Using PBE in VASP, we went through 14 films with (110) faces that contain oxygen one candidate at a time, looking for one with a band gap of 2.972 eV, within 0.200 eV. The mean nearest-neighbour distance of each candidate is known from earlier calculations and is listed below.

<table>
<tr><th>candidate</th><th>crystal structure</th><th>film</th><th>mean nearest-neighbour distance (Å)</th></tr>
<tr><td>Mg3ZnO4(110)</td><td>P4/mmm</td><td>6.4 Å</td><td>2.115</td></tr>
<tr><td>Lu2Si2O7(110)</td><td>C2/m</td><td>16.0 Å</td><td>1.744</td></tr>
<tr><td>CdO(110)</td><td>rock salt</td><td>10.1 Å</td><td>2.311</td></tr>
<tr><td>CaSO4(110)</td><td>F-43m</td><td>6.0 Å</td><td>1.610</td></tr>
<tr><td>SiGeO4(110)</td><td>I4_1md</td><td>6.5 Å</td><td>1.776</td></tr>
<tr><td>BaO(110)</td><td>rock salt</td><td>9.9 Å</td><td>2.646</td></tr>
<tr><td>TaAlO4(110)</td><td>I4_1md</td><td>4.6 Å</td><td>1.848</td></tr>
<tr><td>NbCrO4(110)</td><td>I4_1md</td><td>9.4 Å</td><td>1.900</td></tr>
<tr><td>Nb2Sn3O10(110)</td><td>–</td><td>7 Å, Nb at the surface</td><td>1.948</td></tr>
<tr><td>MnO(110)</td><td>rock salt</td><td>7.9 Å</td><td>2.125</td></tr>
<tr><td>HfTiO4(110)</td><td>I4_1/amd</td><td>7.2 Å</td><td>1.879</td></tr>
<tr><td>Mg5Ni2O7(110)</td><td>–</td><td>10 Å, Ni at the surface</td><td>2.057</td></tr>
<tr><td>AgBiO2(110)</td><td>Pmc2_1</td><td>3.5 Å</td><td>2.113</td></tr>
<tr><td>VCrO4(110)</td><td>I4_1md</td><td>6.8 Å</td><td>1.811</td></tr>
</table>

Earlier results for films with (110) faces that contain oxygen show that those with a larger mean nearest-neighbour distance mostly have a smaller band gap, and we use this to guide the choice among them.

1. We begin with AgBiO2(110), whose band gap comes out at 1.846 eV.
2. To bring the result up, we pick a crystal with a smaller mean nearest-neighbour distance, namely Nb2Sn3O10(110) (1.948 Å), and obtain 0.000 eV.
3. Against expectation, the value for Nb2Sn3O10(110) moved away from the target, so the mean nearest-neighbour distance is only part of the picture. We continue nonetheless. Being below the target, this calls for a candidate with a smaller mean nearest-neighbour distance. CaSO4(110), at 1.610 Å, gives 5.057 eV.
4. Following a straight line through the previous two results, the target lies at a mean nearest-neighbour distance of about 1.749 Å. We therefore take Lu2Si2O7(110), whose mean nearest-neighbour distance of 1.744 Å is closest among the rest, and obtain 4.035 eV.
5. The last two results, joined by a straight line, suggest a mean nearest-neighbour distance of about 1.883 Å. Among the remaining crystals, HfTiO4(110) with 1.879 Å is closest. Its result is 3.007 eV.

This is within the tolerance of the target value, so this crystal is the one we were looking for, found after five runs.